**Protocol: the pressure needed for a target mean nearest-neighbour distance of ZrO2 (fluorite)**

At which pressure does the mean nearest-neighbour distance of ZrO2 (fluorite) come to 2.216 Å, within 0.001 Å? I settle this with PBE calculations in VASP. I can run the calculations only at the following settings: 0, 1.5, 3 and 6 GPa.

The first run, at 3 GPa, gives 2.207 Å.

The last run left the value too low. Given that pressure usually brings the atoms closer together, the next setting should be 0 GPa. With it I get 2.216 Å.

This is close enough to 2.216 Å, so no further run is needed.